The aim is to find the strain along the line at right angles to a shortest lattice vector under uniaxial stress at which ZrS2 (single layer) has a minimum optical phonon frequency of 154.3 cm⁻¹, to within 0.9 cm⁻¹. Calculations use PBEsol in VASP. Only the settings 0, +1.2, +2.4 and +4.8 % can be computed, and the search is restricted to them.

The search begins at 0 %, which gives 156.8 cm⁻¹. Run one was made at the edge of the available settings. Its value was too high, which leaves settings on one side only. Setting +2.4 % comes next and gives 150.7 cm⁻¹.

A straight line through the last two runs reaches the target at about +1.0 %. The nearest available setting is +1.2 %, which gives 154.4 cm⁻¹. This is within the tolerance, so the search stops here.